The question here is which shear strain between [1-100] and [11-20] brings the mean nearest-neighbour distance of Ta3W4 (R3) to 2.746 Å, within 0.001 Å. I ran PET-MAD-S 1.6 in UPET to find it. The available runs cover 0, +1.5, +3 and +4.5 % and nothing in between.

The run at 0 % comes out at 2.749 Å. My first run used a setting at one end of the available range, and the value came out too high. That left only the settings on one side. I ran +3 % next, and it gave 2.731 Å. The runs at 0 % and +3 % bracket the target. Next is +1.5 %, between the two: 2.746 Å. With 2.746 Å at +1.5 %, the target is met after three runs.